The aim was to find the biaxial strain in the (10-10) plane that brings the volume per atom of HfZn2SnO6 (R3) to 12.16 Å³, within 0.03 Å³. The calculations used MACE-MPA-0 in MACE 0.3.16. Only the settings -1.6, -0.8, 0, +0.8 and +1.6 % can be computed.

The first run, at 0 %, gave 11.91 Å³.
So far the result is too low. It is known that stretching a crystal usually gives it more volume. The search therefore moves to +0.8 %. There the value is 12.04 Å³.
A straight line through the last two runs reaches the target at about +1.54 %. The nearest available setting is +1.6 %, which gave 12.16 Å³.
This meets the tolerance. In total, the search required three runs.